Biaxial strain in the (001) plane as a handle on the c-axis product of resistivity and mean free path of TiSb2 (I4/mcm)

Here's the question: at which biaxial strain in the (001) plane does the c-axis product of resistivity and mean free path of TiSb2 (I4/mcm) reach 50.34 ×10⁻¹⁶ Ω m², to within 0.10 ×10⁻¹⁶ Ω m²? We answer it with PBEsol calculations in the unnamed code. Before guessing, remember that the setting can only be 0, +0.5, +1 and +1.5 %, because those are the runs we are able to do.

We start at 0 % and get 50.77 ×10⁻¹⁶ Ω m². Look at where we started: an end of the range, and the value was already too high. Only one direction is left, so we go to +0.5 %, which gives 50.41 ×10⁻¹⁶ Ω m². That is within the tolerance, so we stop.